Finding the pressure at which ZnTe (zinc blende) reaches a target minimum direct gap

For ZnTe (zinc blende), which pressure brings the minimum direct gap to 1.585 eV, within 0.020 eV? We calculate it with PBEsol, using Quantum ESPRESSO 7.5. The settings we can actually compute are 0, 1, 2, 3 and 4 GPa, and no others.

We start at 0 GPa and get 1.267 eV. The first run used a setting at the end of the range. Its result was too low. Only settings on one side remain. The next run uses 2 GPa. It gives 1.433 eV. Drawing a line through the last two points puts the target near 3.8 GPa. We take 4 GPa, the closest option, and get 1.582 eV. That lands within the tolerance around the target 1.585 eV, and we stop.

Laid out in one table, in the order they were done, the runs look like this:

```
pressure (GPa)  minimum direct gap (eV)
0                                 1.267
2                                 1.433
4                                 1.582
```